Target: a minimum direct gap of 0.7 eV, within 0.1 eV, among 15 crystals that contain phosphorus. Each candidate is calculated with HSE06 in VASP, one after the other. Before these calculations, all structures had been relaxed with r2SCAN.

Already known for every candidate is the mean atomic mass, listed here:

| candidate | mean atomic mass (u) |
|---|---|
| AlB2SbP2 (P3m1) | 38.72 |
| Sr2InPO6 (P4/mmm) | 41.70 |
| AlIn3P4 (P-43m) | 61.92 |
| In6P5N (P31m) | 71.48 |
| RuP3 (P-1) | 48.50 |
| Al5BP6 (P3m1) | 27.63 |
| AlGaIn2AsP3 (Amm2) | 61.77 |
| In2BAsP2 (I-4m2) | 62.89 |
| Li3PO4 (Pnma) | 14.47 |
| Al4SbAs2P (P-42m) | 51.31 |
| AlGaIn4P6 (P3m1) | 61.82 |
| Na2CuPS4 (I-4) | 33.59 |
| Al2Ga2SbP3 (Pm) | 51.01 |
| Be2GeSnP4 (I-4) | 41.66 |
| In5As4P (I-4m2) | 90.48 |

Earlier results for crystals that contain phosphorus show that those with a higher mean atomic mass mostly have a smaller minimum direct gap. The search uses this to choose the next candidate.

First calculated is AlGaIn2AsP3. Its minimum direct gap comes out as 1.6 eV.

The result lies above the target. Next is In2BAsP2, whose mean atomic mass of 62.89 u is higher, and the calculation gives 0.7 eV.

That is within the tolerance, which ends the search with this crystal.